Finding the biaxial strain in the (0001) plane that gives YAlInN3 (P3m1) a chosen minimum direct gap

In this example we want to find the biaxial strain in the (0001) plane at which the minimum direct gap of YAlInN3 (P3m1) comes to 3.327 eV, within 0.020 eV. We answer this with calculations using B3LYP in VASP 6.6.1. The structures used here were not relaxed with the same method but had been relaxed beforehand with PBEsol. Only -3, -2, -1 and 0 % are available as settings for the runs, and any answer must be chosen from among them.

We begin with a first run at −1 %, which gives 3.455 eV. That lies above the target, and one run alone cannot tell us the direction. A second run at −2 % gives 3.315 eV. The result lies within the tolerance, which means the search is finished. Reaching 3.327 eV took two runs.